## Finding the share of Be replaced by Zn that gives BeO (wurtzite) a chosen volume per atom

For BeO (wurtzite), we look for the share of Be replaced by Zn at which the volume per atom equals 12.36 Å³ within 0.30 Å³. Each run uses MACE-MPA-0 in MACE. Our calculations admit no settings other than 0, 16.7, 50, 83.3 and 100 %.

The search opens with a run at 83.3 %. It yields 11.35 Å³.

We are below the target but cannot yet tell which way to move, so we calculate at 100 % as well. This gives 12.42 Å³. This lies within the tolerance, and the search ends after two runs.